### Ga3Ir (P4_2/mnm): mean nearest-neighbour distance as controlled by share of Ir replaced by Co

The question addressed here is what share of Ir replaced by Co gives Ga3Ir (P4_2/mnm) a mean nearest-neighbour distance of 2.4591 Å, to within 0.0050 Å. Each step is a calculation with MACE-MPA-0, carried out in MACE 0.3.16. The available settings are limited to 0, 25, 50, 75 and 100 %.

A first calculation at 50 % returns 2.3890 Å. Being too low, the first result leaves the direction open. A second run at 100 % returns 2.3555 Å.

That moved away from the target. Going the other way, to 25 %, yields 2.4223 Å. Still short of the target, though heading the right way. Continuing to 0 % gives 2.4586 Å. This meets the target within the tolerance, and the search finished after four runs.